Among 10 crystals that contain yttrium, a crystal with a Young's modulus of 52.6 GPa ± 10.0 GPa is sought. Candidates are calculated one by one with PET-OMat-S in UPET. The candidates and their mean nearest-neighbour distance, taken from earlier calculations:

```json
[
  {"candidate": "Y2Sc5InN8", "structure": "Pm", "mean nearest-neighbour distance (Å)": 2.2819},
  {"candidate": "Y2ScAlIn4N8", "structure": "P3m1", "mean nearest-neighbour distance (Å)": 2.1311},
  {"candidate": "Y2MnFePb2", "structure": "P-4m2", "mean nearest-neighbour distance (Å)": 2.9433},
  {"candidate": "TbYZn4", "structure": "P6/mmm", "mean nearest-neighbour distance (Å)": 2.7581},
  {"candidate": "Na3CaYSe4", "structure": "P-43m", "mean nearest-neighbour distance (Å)": 2.8273},
  {"candidate": "Y2CoAg", "structure": "P4/mmm", "mean nearest-neighbour distance (Å)": 2.9803},
  {"candidate": "Y4GaN5", "structure": "R3m", "mean nearest-neighbour distance (Å)": 2.1863},
  {"candidate": "Y3VO6", "structure": "P-62m", "mean nearest-neighbour distance (Å)": 2.0741},
  {"candidate": "CsYCd8", "structure": "C2/m", "mean nearest-neighbour distance (Å)": 3.0446},
  {"candidate": "YSc2AlN4", "structure": "C2/m", "mean nearest-neighbour distance (Å)": 2.2046}
]
```

The selection uses a trend seen in earlier results for crystals that contain yttrium: a larger mean nearest-neighbour distance mostly comes with a lower Young's modulus.

The search begins with TbYZn4, for which the calculated Young's modulus is 85.0 GPa.

The result is too high. Y2MnFePb2, with a larger mean nearest-neighbour distance of 2.9433 Å, follows and gives 55.5 GPa.

With a deviation from 52.6 GPa inside the tolerance, this crystal is the one sought.